Question: which of 13 crystals that contain lithium has a density of 8.362 g/cm³, within 0.200 g/cm³? The density is calculated for one candidate at a time, with MACE-MPA-0 in MACE 0.3.16.

Already available for all candidates is the mean atomic mass:

```
candidate,structure,mean atomic mass (u)
Li2ZnCdP2,R3m,42.3
RbLiSO4,P6_3,26.9
LiNi8,I4/mmm,52.9
NaLiTa2O6,R32,48.8
Li6ZnCd,R-3m,27.4
LiAgS2,Pnnm,44.7
LiTbSi,half-Heusler,64.7
LiTbBi,half-Heusler,125.0
NaLiNb2Se6,R32,69.0
Li2AgBr3,C2/m,60.2
Li2SnF6,P-31m,27.4
Li4Al3GaO8,C2,19.2
LiYO2,P6_3/mmc,32.0
```

Choice of candidate uses a trend from earlier results: among crystals that contain lithium, those with a higher mean atomic mass mostly have a higher density.

For LiTbSi, taken first, the density is 5.249 g/cm³. The result is below target. Next comes LiTbBi, whose mean atomic mass is higher at 125.0 u, and it gives 8.470 g/cm³. It meets the target of 8.362 g/cm³. This is the crystal sought.